# Finding the shear strain between [001] and [110] that gives a target minimum direct gap for SiC (zinc blende)

Calculations with PBEsol in FLEUR were used to find the shear strain between [001] and [110] at which the minimum direct gap of SiC (zinc blende) is 4.27 eV, within 0.01 eV. All calculations use structures relaxed previously with PBE. There are no runs outside 0, +1.2, +2.4 and +3.6 %, so intermediate settings cannot be checked.

First run, at +1.2 %: 4.36 eV.

Above the target, and one run cannot tell which way to move. At +3.6 %: 4.17 eV.

A straight line through the last two runs hits the target at about +2.3 %. The nearest available setting is +2.4 %, which gives 4.27 eV.

This meets the target within the tolerance. Total: three runs.